**Finding the biaxial strain in the (110) plane that gives NiSi2 (fluorite) the minimum optical phonon frequency we want**

Suppose we want the minimum optical phonon frequency of NiSi2 (fluorite) to be 310.3 cm⁻¹, give or take 3.0 cm⁻¹. What biaxial strain in the (110) plane is needed? Calculations with HISS, using the unnamed plane-wave code, will tell us. Each calculation has to use one of the settings listed here: 0, +0.75, +1.5 and +2.25 %.

We begin at +2.25 %, which gives 289.5 cm⁻¹. As the first run was made at an end of the range and fell short, there is just one direction left to explore. Trying +1.5 % gives 302.5 cm⁻¹. Fitting a straight line to the last two runs puts the target at about +1.05 %. Running at the nearest available setting, +0.75 %, we obtain 315.5 cm⁻¹. So no available setting is close enough. The target of 310.3 cm⁻¹ lies between the results of the neighbouring settings +0.75 % and +1.5 %, both outside the tolerance. We report +0.75 % as the closest, with 315.5 cm⁻¹, and note that a straight line between the two results reaches the target at about +1.05 %.